### Finding the pressure that gives InSbS4 (Cmmm) the wanted mean nearest-neighbour distance

At which pressure does the mean nearest-neighbour distance of InSbS4 (Cmmm) come to 2.4947 Å, within 0.0040 Å? Calculations with PBEsol in the unnamed plane-wave code answer this. Only the settings 0, 2, 4, 6 and 8 GPa can be used for the calculations.

The first run, at 0 GPa, gives 2.5318 Å.

The value so far is too high. Since pressure usually brings the atoms closer together, the next run moves to 4 GPa, which gives 2.4937 Å.

That result is close enough to 2.4947 Å, and the search stops.